Target: a mean nearest-neighbour distance of 2.673 Å ± 0.001 Å for ZrSe2 (CdI2 type). The setting varied is pressure, and each run is a PET-MAD-S 1.6+D3(BJ) calculation in UPET. The available settings are limited to 0, 0.5, 1 and 2 GPa.

A first calculation at 0 GPa returns 2.689 Å. It is known that pressure usually brings the atoms closer together. As the value at this point was too high, 0.5 GPa was chosen next and returned 2.684 Å. The last two runs, joined by a straight line, point to about 1.60 GPa. Taking the nearest available setting, 2 GPa, gives 2.673 Å. That lies close enough to 2.673 Å, and the search stops after three runs.